Finding the biaxial strain in the (100) plane at which Si6Ge7Sn (C2) reaches a target density

Our aim is to find the biaxial strain in the (100) plane at which Si6Ge7Sn (C2) has a density of 4.29 g/cm³, within 0.01 g/cm³. To this end we carry out a series of PBEsol calculations in the unnamed code. The calculations, however, can be carried out only at -1, -0.5, 0, +0.5 and +1 %, so any answer has to come from among these settings.

The first run, at 0 %, gives 4.27 g/cm³. To correct a value that is too low, we use the fact that stretching a crystal usually lowers its density. It points to −1 % as the next setting, for which we find 4.32 g/cm³. The straight line through the two most recent runs crosses the target at about −0.40 %. Taking the closest available setting, −0.5 %, we find 4.29 g/cm³. That falls within the tolerance, so no further runs are needed, and the search is complete after three runs.